To find the biaxial strain in the (001) plane that brings the volume per atom of CoNi2PdSi4 (Pm) to 12.26 Å³ within 0.04 Å³, runs with PBEsol in SIESTA 5.4.2 are made at several settings. Runs could be performed at -3, -1.5, 0, +1.5 and +3 % and at no other settings.

Starting at 0 %, the value obtained is 12.46 Å³.

The value so far was too high. Since stretching a crystal usually gives it more volume, the next run moved to −1.5 %, which gave 12.26 Å³.

The result falls within the tolerance, which concluded the search.